Which of 12 crystals that contain titanium has a band gap of 2.54 eV, within 0.10 eV? The band gap is calculated with r2SCAN+D3(BJ)-ATM in the unnamed plane-wave code, one candidate at a time. For each candidate, the mean nearest-neighbour distance from previous calculations is given in the table below.

```
candidate,mean nearest-neighbour distance (Å)
Ti4BrN4Cl3 (Fmm2),2.16
TiSiN2O (P2_1),1.71
SrCaZrTiO6 (P-42c),2.09
TiO2 (P4_2/mnm),1.95
ZrHfTiGeO8 (I-4),1.92
Ba3ZrTi2O9 (Amm2),2.14
Sr2ZrTiO6 (I4/m),2.10
TiSn2Se3S3 (P3m1),2.57
Ti3IrSi4 (Pm),2.47
Ti6AlSiC4 (P-6m2),2.21
Ti8C5 (R-3m),2.11
TiGe2 (Fddd),2.61
```

Earlier results for crystals that contain titanium show that a larger mean nearest-neighbour distance mostly comes with a smaller band gap. This trend guides the choice of candidates.

1. Candidate 1 is Ti8C5, and the result is 0.00 eV.
2. The value lies below the target, so TiSiN2O, whose mean nearest-neighbour distance is smaller at 1.71 Å, is calculated next. It gives 2.89 eV.
3. The result is too high. The next candidate, ZrHfTiGeO8, has a larger mean nearest-neighbour distance (1.92 Å) and gives 2.60 eV.

This matches the target within the tolerance, so this crystal is the one sought.